## Setting the share of Si replaced by Ge to match a wanted transverse speed of sound for Mg2Si (antifluorite)

The question here is at which share of Si replaced by Ge the transverse speed of sound of Mg2Si (antifluorite) reaches 3.8 km/s, within 0.1 km/s. We answer it with PBE calculations in VASP 6.6.1. The settings available for a run are 0, 25, 50, 75 and 100 %, and nothing in between.

Running at 0 % first, we obtain 4.8 km/s. With the first run at the end of the range already too high, every remaining candidate lies on one side. The workflow picks 50 % and obtains 4.1 km/s.

Going by a straight line through the two latest results, the target should be at roughly 71 %. So we take 75 %, the nearest available, and obtain 4.0 km/s. We are getting closer but are not there yet, so we continue to 100 % and obtain 3.8 km/s. This is within the tolerance of the target, so the search stops here.